The question addressed here is what pressure gives YNbO4 (P-4m2) a band gap of 1.56 eV, within 0.01 eV. It is answered by a sequence of PBEsol calculations in GPAW. Calculations are available only at the following settings: 0, 5, 10, 15 and 20 GPa.

The search begins at 10 GPa, where the result is 1.60 eV. This is above the target. Since a single run does not show which direction to take, a second run is made at 0 GPa. It gives 1.66 eV. The straight line defined by the last two runs meets the target at approximately 16.7 GPa. The next run is therefore made at 15 GPa, the nearest available setting, giving 1.56 eV. This value meets the target of 1.56 eV within the tolerance, which concludes the search.